### Which of the crystals of space group I4_1/a has the wanted lattice parameter a

Goal: a lattice parameter a of 4.8118 Å, to within 0.0300 Å. The candidates are 9 crystals of space group I4_1/a. r2SCAN+rVV10 calculations in the unnamed code are run for one at a time. Each candidate comes with a known mean atomic mass:

| candidate | mean atomic mass (u) |
|---|---|
| ZrSiO4 | 30.6 |
| MoPbO4 | 61.2 |
| WPbO4 | 75.8 |
| HfGeO4 | 52.5 |
| SrMoO4 | 41.3 |
| WPbSe4 | 117.8 |
| BaMoO4 | 49.5 |
| YVO4 | 34.0 |
| ZnSeO4 | 34.7 |

For crystals of space group I4_1/a, earlier results help. When the mean atomic mass is higher, the lattice parameter a is mostly larger as well. The choice follows this trend. We start with SrMoO4. The result is 5.3842 Å. Above target, so the search turns to a lower mean atomic mass. ZrSiO4 has 30.6 u and gives 4.7317 Å. A straight line through the last two results puts the target at a mean atomic mass of about 31.9 u. Of those left, YVO4 comes nearest, at 34.0 u. It gives 5.0138 Å. The search ends here without a match. From the results so far and the rule behind the search, the wanted crystal should have a mean atomic mass between 30.6 u and 34.0 u. None of the untried candidates falls in that range. The closest result came from ZrSiO4, at 4.7317 Å.